At which pressure does the exciton binding energy of N (Immm) reach 5.16 eV, within 0.09 eV? We answer this with HSE06+BSE calculations in VASP. We did not relax the structures again. They had been relaxed with HSE06+D3 before. Only a fixed set of settings can be used. These are 0, 1.5, 3 and 6 GPa.

We start at 0 GPa. The result is 6.40 eV. We started at an extreme setting. The value there is too high. This leaves settings on one side only. Next comes 3 GPa, with a result of 5.15 eV. The value matches 5.16 eV within the tolerance, and no further run is needed. If we interpolate between the runs, we get 5.16 eV exactly at about 2.98 GPa.